### Finding the thickness of a film with (001) faces that gives Cd2P3I (C2/c) a target surface energy

This search asks at which thickness of a film with (001) faces the surface energy of Cd2P3I (C2/c) reaches 0.429 J/m², within 0.020 J/m². PBEsol calculations in GPAW answer it. The data set contains runs at 3.7, 7.4, 11.1 and 14.7 Å only.

At 11.1 Å, the first calculation yields 0.739 J/m². Too high, but one run leaves the direction unknown. We therefore run at 7.4 Å, which yields 0.687 J/m². The result approaches the target but stops short, so we push on to 3.7 Å and get 0.429 J/m². With this result inside the tolerance, the search is complete.